Pressure needed for a chosen lattice parameter c in Ni2Ge (P6_3/mmc)

We looked for the pressure at which the lattice parameter c of Ni2Ge (P6_3/mmc) comes to 4.979 Å, allowing a tolerance of 0.009 Å. Each run used r2SCAN in VASP. Bear in mind that we can only look at 0, 5, 10, 15 and 20 GPa, since those are the settings for which runs can be done here.

Starting from 0 GPa, the first result is 5.035 Å. The value so far is too high. Since pressure usually shortens the lattice parameters, the next setting to try is 5 GPa, which gives 4.985 Å. The search is finished: the result lies within the tolerance, reached in two runs.